Na2Se (antifluorite): finding the strain along [001] under uniaxial stress that gives a chosen volume per atom

At which strain along [001] under uniaxial stress does the volume per atom of Na2Se (antifluorite) come to 25.96 Å³, within 0.03 Å³? I answered this with MS2 calculations in GPAW. The available settings are -2, -1, 0, +1 and +2 %. No runs are possible between or beyond these values.

At 0 %, the first run gave 25.78 Å³. At this point the result was too low. It is known that stretching a crystal usually gives it more volume, and that told me which side to search on. The next setting was +2 %, with a result of 26.04 Å³. Drawing a straight line through the last two results, I expected the target near +1.4 %. The closest setting I could use was +1 %, which gave 25.91 Å³. This search ended without a match. +1 % and +2 % are next to each other among the available settings, and their results enclose 25.96 Å³, yet both fall outside the tolerance. I record +1 % as the closest, with 25.91 Å³. Interpolating linearly between them puts the target at about +1.4 %.